The task is to identify which of 15 crystals of two elements has an electronic permittivity within 0.10 of 2.65, calculating the electronic permittivity with PBE in Quantum ESPRESSO for one candidate at a time.

Earlier calculations already provide the minimum direct gap for each candidate. These values are:

| candidate | structure | minimum direct gap (eV) |
|---|---|---|
| K2Te | antifluorite | 2.21 |
| ZrO2 | P4_2/mnm | 3.58 |
| KF | rock salt | 6.00 |
| Y2O3 | Pbcn | 4.35 |
| SrCl2 | fluorite | 5.52 |
| SrF2 | Pnma | 6.99 |
| SiO2 | Fd-3m | 5.42 |
| TiO2 | Pbcn | 2.66 |
| LiI | rock salt | 4.26 |
| RbCl | CsCl type | 4.86 |
| MgO | rock salt | 4.47 |
| AgI | zinc blende | 1.34 |
| BaI2 | fluorite | 3.59 |
| CdF2 | rutile | 2.85 |
| KCl | rock salt | 5.08 |

Earlier results show a trend for crystals of two elements. Those whose minimum direct gap is larger mostly have a lower electronic permittivity, and this guides the selection.

1. The first candidate is SiO2, with an electronic permittivity of 2.08.
2. Since the value is below the target, the next candidate has a smaller minimum direct gap: RbCl at 4.86 eV, giving 2.58.

This crystal fits the requirement within the tolerance, which completes the search after two runs.